Locating the strain along [001] under uniaxial stress at which LaLuO3 (Pnma) reached the desired band gap

In this section, the strain along [001] under uniaxial stress was sought at which the band gap of LaLuO3 (Pnma) reached 8.257 eV to within 0.009 eV. The runs were made with PBE0@PBE in GPAW. The crystal structures had been relaxed beforehand with PBEsol. No settings other than 0, +1, +2 and +3 % could be used for the runs.

A first run was made at 0 %. It gave 8.277 eV. The first run used the extreme setting at one end of the available range, and its value was already too high. Only settings on one side of it could therefore bring the value down, and the next run used +2 %, which gave 8.169 eV. The target was bracketed by the runs at 0 % and +2 %. A run at +1 %, which lay between them, gave 8.232 eV. Neither of the neighbouring settings 0 % and +1 % gave a result within the tolerance, although the target of 8.257 eV lay between them. Of the two, 0 % was closer, with 8.277 eV. By a straight line between the results, the target corresponded to about +0.4 %.